The aim is a crystal with a minimum direct gap of 1.06 eV, within 0.20 eV, chosen from 10 crystals of three elements. Candidates are calculated one by one with PBE in GPAW.

From earlier calculations I already know the volume per atom of each candidate:

| candidate | volume per atom (Å³) |
|---|---|
| Mg3ZnF8 (Pmmm) | 11.57 |
| CaCO3 (R-3c) | 12.69 |
| Zn6SeS5 (P3m1) | 20.70 |
| VFeSb (half-Heusler) | 16.22 |
| GeSnO3 (C2/c) | 15.45 |
| Cd2HgS3 (Imm2) | 26.29 |
| LuScO3 (P3m1) | 12.19 |
| Al3SbAs2 (I-4m2) | 25.63 |
| K3PBr6 (Fm-3m) | 36.82 |
| ZrGe3O8 (Cmmm) | 10.60 |

For crystals of three elements, I know from earlier results that the minimum direct gap mostly falls as the volume per atom rises. Where I need a smaller minimum direct gap, I pick a candidate whose volume per atom is larger. For ZrGe3O8, the first candidate, I find 1.59 eV. Since the value lies above the target, I choose a crystal with a larger volume per atom. This is CaCO3 (12.69 Å³), which gives 5.15 eV. Contrary to what the rule of thumb suggests, CaCO3 is further from the target than before. The volume per atom alone does not settle the matter, so I go on. Since the value lies above the target, I choose a crystal with a larger volume per atom. This is Cd2HgS3 (26.29 Å³), which gives 0.51 eV. Drawing a straight line through the two latest points, I expect the target at a volume per atom of about 24.68 Å³. I take Al3SbAs2, at 25.63 Å³, the nearest one left, and obtain 1.10 eV. That meets the target 1.06 eV within the tolerance, so the search ends with this crystal.